The task: find the strain along [100] under uniaxial stress that gives GaTlTeSe (Fmmm) a density of 7.225 g/cm³, within 0.005 g/cm³. We calculate with PBEsol in GPAW 26.7.0. We can run the calculation only at -1.6, -0.8, 0, +0.8 and +1.6 %.

Run one uses 0 % and yields 7.253 g/cm³. Physics points the way here: stretching a crystal usually lowers its density. With the value too high, we pick +1.6 %. The result is 7.201 g/cm³. The linear estimate from the last two runs is about +0.86 %. The nearest setting we can use is +0.8 %. The result is 7.228 g/cm³. This meets the target of 7.225 g/cm³. The search ends.

Each run from the steps above has one row in the table. The rows follow the order of the runs.

```
strain (%)  density (g/cm³)
0                     7.253
1.6                   7.201
0.8                   7.228
```